At which biaxial strain in the (0001) plane does the density of Li14P2N6O3 (P-3) come to 2.28 g/cm³? The tolerance is 0.01 g/cm³. Runs are done with PBEsol in VASP. The available settings are -2.4, -1.2, 0, +1.2 and +2.4 %. No others can be run.

At 0 %, the first calculation gives 2.20 g/cm³. Current value: too low. Since stretching a crystal usually lowers its density, the search moves toward -1.2 %. The run at -1.2 % gives 2.24 g/cm³.

A straight line through the last two runs reaches the target at about -2.4 %. The nearest available setting is -2.4 %. It gives 2.28 g/cm³. The value is within the tolerance. The target was 2.28 g/cm³. Runs made: three runs.